The task is to find, among 12 crystals of space group I-4, a crystal with a formation energy of -2.2195 eV/atom, within 0.0800 eV/atom. We calculate the formation energy for one candidate after another, with PBEsol in Quantum ESPRESSO 7.5.

Earlier calculations provide the mean nearest-neighbour distance of every candidate, which we collect here.

| candidate | mean nearest-neighbour distance (Å) |
|---|---|
| ZnCu2PbSe4 | 2.431 |
| LiIn2AgS4 | 2.443 |
| ZrSiGePbO8 | 1.795 |
| Ga4As2PN | 2.152 |
| MgCdGe2P4 | 2.382 |
| LiIn2AgSe4 | 2.556 |
| AlGa4N5 | 1.918 |
| LiIn2AgTe4 | 2.743 |
| ScAl2GaN4 | 1.930 |
| AlInHgSe4 | 2.471 |
| BeMoO4 | 1.639 |
| Ca2TiGeN4 | 2.011 |

In earlier results for crystals of space group I-4, crystals whose mean nearest-neighbour distance is larger mostly have a formation energy that is higher. This gives us a reasonable order in which to try the candidates.

For LiIn2AgSe4, the first crystal we calculate, the formation energy is -0.6047 eV/atom. Since the value is too high, the next candidate should have a smaller mean nearest-neighbour distance. We take ZrSiGePbO8, with 1.795 Å, which gives -2.2313 eV/atom. This crystal is the one we were looking for, so the search ends here.